## Screen of crystals with the cubic perovskite structure by minimum direct gap

Using HSE06@PBE in GPAW, the minimum direct gap is calculated candidate by candidate until one of the 13 crystals with the cubic perovskite structure comes within 0.10 eV of 3.55 eV. These calculations start from structures that had already been relaxed with LDA. Known values of mean atomic mass for all candidates are listed here.

| candidate | mean atomic mass (u) |
|---|---|
| CsPbI3 | 144.2 |
| SnPbO3 | 74.8 |
| CsPbBr3 | 116.0 |
| NaNbO3 | 32.8 |
| SrSnO3 | 50.9 |
| CaSnO3 | 41.4 |
| HfPbO3 | 86.7 |
| BaZrO3 | 55.3 |
| ZrGeO3 | 42.4 |
| ZrSnO3 | 51.6 |
| LaAlO3 | 42.8 |
| NaTaO3 | 50.4 |
| HfGeO3 | 59.8 |

For crystals with the cubic perovskite structure, earlier results suggest that the minimum direct gap is mostly smaller where the mean atomic mass is higher. Candidates are chosen with this in mind.

The search begins with SnPbO3, which gives 4.14 eV. Since the value is above the target, a candidate with a higher mean atomic mass is chosen: HfPbO3, at 86.7 u. Its result is 3.53 eV. With this result, the search has found its crystal.